Among 9 sheets that contain tellurium, we look for one whose ionisation energy lies within 0.03 eV of 5.45 eV. The calculations use GPAW at the PBEsol level, one candidate at a time. Before these calculations, all structures had been relaxed with r2SCAN. Each candidate's band gap has already been calculated. The values are summarised in the table below.

```
candidate     band gap (eV)
GaBi2SbTe6            0.327
Ga3TeSeS              1.690
Pt2SnTe4S2            1.122
Al3TeSeS              1.731
Sb2Te3                0.706
BiSbTe2Se             0.700
W2MoTe2Se2S2          1.386
Ga2Te3                0.238
BiSbTe3               0.779
```

In earlier results for sheets that contain tellurium, crystals whose band gap is larger mostly have an ionisation energy that is higher as well. This trend steers the search. We begin with Ga2Te3, which gives 4.49 eV. The last result is short of the target, so the search moves to Al3TeSeS, which has a larger band gap (1.731 eV). It returns 5.45 eV. This is the crystal the search was looking for, so it ends here.